**How biaxial strain in the (0001) plane controls the density of CuSn (P6/mmm)**

At what biaxial strain in the (0001) plane does the density of CuSn (P6/mmm) reach 7.639 g/cm³, within 0.009 g/cm³? Calculations with SevenNet-0 in SevenNet 0.13.0 answer this. Only a limited set of settings is available. It consists of -1.2, 0, +1.2 and +2.4 %.

We start at 0 %. The result is 7.756 g/cm³.

We know that stretching a crystal usually lowers its density. The current value is too high. This points to +2.4 % as the next setting. The result is 7.643 g/cm³. Close enough. The target of 7.639 g/cm³ is reached, and the search ends after two runs.